**Search over biaxial strain in the (110) plane for a set minimum direct gap of Rb2S (antifluorite)**

Aim: find the biaxial strain in the (110) plane at which Rb2S (antifluorite) has a minimum direct gap of 2.412 eV (tolerance 0.010 eV). Method: PBEsol, run in GPAW. Possible settings for the runs: -1.2, 0, +1.2 and +2.4 % only.

Run 1, at +2.4 %, gives 2.303 eV. A value below the target at the end of the range leaves only one direction open. The run with 0 % comes next and gives 2.438 eV.

Target bracketed by 0 % and +2.4 %. Run at +1.2 % in between gives 2.372 eV. Neither 0 % nor +1.2 % is within tolerance, though the target (2.412 eV) lies between their results and the two are neighbouring settings. The closer of the two is 0 %, with 2.438 eV. By straight-line interpolation the target would be reached near +0.5 %.